This search looked for the strain along [100] under uniaxial stress that brought the mean nearest-neighbour distance of BaSrTi2O6 (Imm2) to 2.048 Å, within 0.002 Å, using PET-MAD-S 1.6 calculations in UPET 0.3.1. Runs were possible only at -1.2, 0, +1.2 and +2.4 %.

At 0 %, the first result was 2.061 Å. The result lay above the target, and a second point was needed to find the direction. At −1.2 % the value was 2.070 Å. From the last two runs, a linear estimate placed the target near +1.7 %. The closest setting that could be used was +1.2 %, where the value was 2.053 Å. A straight line through the last two runs reached the target at about +1.9 %. The nearest available setting was +2.4 %, which gave 2.045 Å. Since +1.2 % and +2.4 % are neighbouring settings and their results enclosed 2.048 Å, no further runs were possible. Neither was within the tolerance. The closest value, 2.045 Å, came from +2.4 %, and a straight line between the two results reached the target at about +1.9 %.